For CrCoBr4 (Cmmm), the pressure is varied until the density of states near the Fermi level comes to 0.59 states/eV per atom within 0.01 states/eV per atom, with each run calculated by PBEsol in FLEUR. At present, the calculations can be carried out at 0, 2, 4 and 6 GPa only.

A first run at 0 GPa comes out at 0.79 states/eV per atom. Starting from an end setting gave a result that is too high. The search therefore proceeds in the one direction left open, to 4 GPa, where the result is 0.64 states/eV per atom. Next, 6 GPa is chosen as the setting nearest to 5.3 GPa, where a straight line through the last two runs meets the target. It gives 0.59 states/eV per atom. That is close enough to 0.59 states/eV per atom, and the search stops after three runs.